The task is to find, among 14 crystals that contain gallium, one whose minimum direct gap equals 1.5 eV within 0.1 eV. Each candidate is calculated in turn with PySCF 2.15.1 at the HSE06 level. All crystal structures had first been relaxed with PBEsol before the values were calculated.

For each candidate, the mean atomic mass is available in advance, as shown below.

| candidate | structure | mean atomic mass (u) |
|---|---|---|
| AlGaInSb3 | P3m1 | 96 |
| Ga3InSb4 | P-4m2 | 101 |
| ScAlGaN3 | P3m1 | 31 |
| AlGaIn2P4 | Pm | 56 |
| Ga3InAs4 | P-4m2 | 78 |
| Ga3AlN4 | P-43m | 37 |
| GaIn2N3 | P-3m1 | 57 |
| Ga4Sb3As | I-42m | 90 |
| ScGaAs2 | P3m1 | 66 |
| ScAl2GaN4 | P-42m | 28 |
| GaN | wurtzite | 42 |
| AlGa3AsP3 | P3m1 | 50 |
| GaP | zinc blende | 50 |
| Al2GaInSb4 | P3m1 | 91 |

The choice is guided by earlier results for crystals that contain gallium, in which the minimum direct gap is mostly smaller where the mean atomic mass is higher.

For AlGa3AsP3, the first candidate, a minimum direct gap of 1.8 eV is calculated.

Too high a value calls for a higher mean atomic mass, and AlGaIn2P4, with 56 u, is calculated next, yielding 1.9 eV.

The result for AlGaIn2P4 moved away from the target, contrary to the rule of thumb, so the mean atomic mass is evidently not the only factor. The search is continued. Since the result is too high, a higher mean atomic mass is required. The candidate ScGaAs2 (66 u) gives 1.5 eV.

This is the crystal that was sought, and the search ends after three runs.